### Finding the biaxial strain in the (100) plane at which ZrHfCl8 (P-1) reaches a chosen band gap

This part asks at which biaxial strain in the (100) plane the band gap of ZrHfCl8 (P-1) comes to 3.85 eV, with a tolerance of 0.01 eV. To answer this, calculations were run with r2SCAN in VASP 6.6.1. Before these calculations, the crystal structures were relaxed with PBE+D3(BJ), which is another method. Only a fixed set of settings is available for the runs, namely -3.6, -2.4, -1.2 and 0 %.

The first run, at 0 %, gives 4.00 eV.

Since the first result was too high and it came from the setting at the very end of the range, the search had to move in the only direction left. This led to -2.4 %, which gave 3.90 eV.

The last two results suggest, using a straight line, that the target lies at about -3.6 %. The run at -3.6 %, the nearest available setting, gives 3.85 eV.

This result is close enough to the target of 3.85 eV, and the search stops after three runs.